The aim is to find, among 11 crystals that contain bismuth, a crystal whose formation energy is −0.953 eV/atom within 0.100 eV/atom. We use LDA in VASP 6.6.1 and calculate one candidate at a time.

From earlier calculations, the candidates have the following volumes per atom.

```
candidate    structure  volume per atom (Å³)
MgTiBi2O6           R3                12.011
ScAlBi2O6           R3                11.895
BiSb3Te4S2          Cm                28.694
LuAl2BiO6       P4/mmm                 9.866
BiSb6             C2/m                29.001
BaNaZrBiO6       F-43m                14.071
BiPTe2Se           R3m                26.548
AgBiO2          P2_1/m                16.731
AlIn4BBi4P2       C222                28.770
Bi5SbTe5Se4         Cm                30.099
BiSbTe3           P2/m                31.943
```

Earlier results for crystals that contain bismuth show that those with a larger volume per atom mostly have a higher formation energy. This guides the choice of candidates.

1. First we calculate BiSb6 and obtain 0.030 eV/atom.
2. Too high, so we pick a smaller volume per atom. For BiPTe2Se, with 26.548 Å³, we get −0.061 eV/atom.
3. Since the value is too high, we move to AgBiO2, which has a smaller volume per atom (16.731 Å³). The result is −1.022 eV/atom.

This is the crystal we were after, which ends the search after three runs.